We search among 14 crystals of four elements for one with a refractive index at 193 nm of 1.33 within 0.04, computing one candidate after the other with PBEsol in VASP.

We start from the minimum direct gap of the candidates, which earlier calculations provide and the following table shows.

```
candidate            minimum direct gap (eV)
Mg5HgSe2S4 (P3m1)                      1.206
MgSn2SeS2 (I4/mmm)                     0.320
ScInAg2S4 (P2/m)                       1.323
ZnBeSi2As4 (I-42m)                     0.614
LaYAl2O6 (P-3m1)                       3.689
TaAlSn2O6 (Fm-3m)                      1.775
CuCNO (P6_3mc)                         1.384
BaTa2Bi2O9 (I4/mmm)                    2.436
Ba2TaAsO6 (Fm-3m)                      2.192
Y2TaNbO8 (P2)                          3.808
LaAl2BiO6 (P-3m1)                      2.472
Zn3Be2TeS4 (R3m)                       1.382
Mg2GaAgS4 (I-42m)                      2.074
LuScC3N6 (Cm)                          2.245
```

Earlier results on crystals of four elements guide the search. In that group, crystals whose minimum direct gap is larger mostly have a higher refractive index at 193 nm. The search begins with ScInAg2S4 and obtains 1.58. The value lies above the target, so the next candidate has a smaller minimum direct gap: ZnBeSi2As4 at 0.614 eV, giving 1.30. This meets the target 1.33, so this crystal is the one we look for. The search ends after two runs.